Which biaxial strain in the (0001) plane gives Zn2SeS (P3m1) a band gap of 1.250 eV, to a tolerance of 0.010 eV? Runs with PBEsol in GPAW settle the question. The available runs are limited to the settings -3.6, -2.4, -1.2 and 0 %.

Starting at 0 %, one obtains 1.333 eV. At the extreme setting used first, the value was too high. This leaves only the settings on one side to be tried. The run at -1.2 % gives 1.324 eV. Since the last step helped but fell short, the setting is taken further, to -2.4 %, where the result is 1.289 eV. Drawing a straight line through the two latest results gives roughly -3.7 %. The run is made at -3.6 %, the nearest available, and returns 1.224 eV. Settings -3.6 % and -2.4 %, which are neighbours, give results either side of 1.250 eV, and neither lies within the tolerance, so no setting is found. The closest result is that of -3.6 %, namely 1.224 eV. A straight-line estimate puts the target at about -3.1 %.